The task is to find the biaxial strain in the (100) plane at which NaCuO (I4/mmm) has a volume per atom of 15.35 Å³, within 0.04 Å³, using PBE in VASP. Calculations are available only at -4.5, -3, -1.5 and 0 %.

At 0 %, the first run gives 15.67 Å³. -1.5 % comes next and gives 15.38 Å³. It was chosen because the value so far is too high and stretching a crystal usually gives it more volume. The search therefore ends, since the result is within the tolerance.